Among 12 films with (100) faces, I looked for one with an ionisation energy of 4.7 eV to within 0.1 eV. The calculations were done with PBE in CP2K, one candidate at a time.

Here is the band gap of each candidate, as known from earlier calculations:

| candidate | crystal structure | film | band gap (eV) |
|---|---|---|---|
| LiP5(100) | Pna2_1 | 5.2 Å | 0.67 |
| NbSi2BiO8(100) | I-4m2 | 6.9 Å | 2.16 |
| Pb6Te2SeS3(100) | C2/m | 19.8 Å | 0.39 |
| Si2Sn(100) | C2/m | 18.5 Å, H-capped | 0.54 |
| HfTiO4(100) | P2_1 | 4.9 Å | 2.75 |
| GaIn2N3(100) | I-4m2 | 5.2 Å | 0.47 |
| Zn5TeS4(100) | I-4m2 | 6.0 Å | 1.34 |
| AlGaTeO6(100) | P-42_1m | 4.6 Å | 1.71 |
| SiGe2(100) | C2/m | 12.0 Å, H-capped | 0.93 |
| HgWTeO6(100) | P-42_1m | 8.0 Å | 2.21 |
| Sn4PbTe4Se(100) | I4mm | 4.5 Å | 0.99 |
| NaZnSb(100) | P4/nmm | 4.5 Å | 0.37 |

The choice was guided by earlier results for films with (100) faces, where those with a larger band gap mostly had a higher ionisation energy.

I started with HgWTeO6(100), which gave 7.4 eV. That is too high, so the next candidate has a smaller band gap: LiP5(100), with 0.67 eV. It gave 4.7 eV. That matches the target of 4.7 eV within the tolerance, so this is the crystal I was looking for. It took two runs to find it.